The aim was to find the biaxial strain in the (010) plane that brings the minimum direct gap of CaSO4 (Cmcm) to 8.80 eV, within 0.01 eV. I calculated it with HSE06@PBE in GPAW. I had relaxed the crystal structures with PBEsol before these calculations. The answer has to come from runs at -4.5, -3, -1.5 and 0 %, as I cannot run at any other setting.

The first run, at 0 %, gives 8.62 eV. My first run used a setting at one end of the range, and its value came out too low. That leaves only the settings on one side, so I ran -1.5 % next. It gives 8.72 eV. A straight line through the last two runs reaches the target at about -2.7 %. The nearest setting available is -3 %, which gives 8.80 eV. I accepted this value, since it lies within the tolerance, and made no further runs.